# Locating a specified shear modulus among crystals that contain boron

This memo records a search among 9 crystals that contain boron for a shear modulus of 60.80 GPa within 7.00 GPa, calculating one candidate at a time with PET-OMat-S in UPET.

Formation energy for each candidate, from earlier calculations:

\begin{tabular}{lrr}
\hline
candidate & structure & formation energy (eV/atom) \\
\hline
B3SbAsP & Cm & 0.044 \\
In5B2As3P4 & R3m & 0.152 \\
TiAlB4 & Pmmm & -0.513 \\
TaB2 & P6/mmm & -0.643 \\
CoNiB2 & P4/mmm & 0.013 \\
MnCoB2 & P2\_1/m & -0.403 \\
ZrTi3B8 & P6/mmm & -0.998 \\
Al3Ga4BAs4N4 & P3m1 & -0.223 \\
Al2B3Sb5 & R3m & 0.336 \\
\hline
\end{tabular}

Guide for crystals that contain boron: a higher formation energy mostly means a lower shear modulus, according to earlier results.

1. First run: ZrTi3B8, giving 232.93 GPa.
2. The result is above the target, so the next candidate has a higher formation energy: Al3Ga4BAs4N4, at -0.223 eV/atom. It gives 52.02 GPa.
3. By a linear estimate from the last two results, the target lies at a formation energy near -0.261 eV/atom. MnCoB2, at -0.403 eV/atom, is the closest remaining candidate and gives 150.85 GPa.

Search closed without a match. The results so far and the search rule place the wanted crystal at a formation energy between -0.403 eV/atom and -0.223 eV/atom. None of the untried candidates falls in that interval. Closest result: Al3Ga4BAs4N4, at 52.02 GPa.